**Which pressure brings the volume per atom of CuAg2Sn (Pmn2_1) to its target value**

The question for this part of the work was at what pressure the volume per atom of CuAg2Sn (Pmn2_1) comes to 16.106 Å³, within 0.100 Å³. We answered it with SevenNet-0 calculations in SevenNet 0.13.0. The calculations could only be carried out at 0, 5, 10, 15 and 20 GPa, so the answer has to be read from these settings.

A first run at 0 GPa yielded 17.781 Å³. Since pressure lowers the volume per atom, and the value found so far was too high, the search shifted to 5 GPa, where the result was 16.911 Å³. From a linear estimate based on the last two runs we expected the target at about 9.6 GPa, so we ran at 10 GPa, the closest setting available, and obtained 16.289 Å³. The direction was right but the step was too small, so the following run went further, to 15 GPa, where we found 15.814 Å³. The search ended without a setting that meets the tolerance. The target of 16.106 Å³ lies between the results for the neighbouring settings 10 GPa and 15 GPa, but neither comes close enough, and the nearer of the two is 10 GPa with 16.289 Å³. A straight line between the two results reaches the target at about 11.9 GPa.

All of the runs described above appear in the next table, listed in the sequence in which they were made.

\begin{tabular}{lr}
\hline
pressure (GPa) & volume per atom (Å³) \\
\hline
0 & 17.781 \\
5 & 16.911 \\
10 & 16.289 \\
15 & 15.814 \\
\hline
\end{tabular}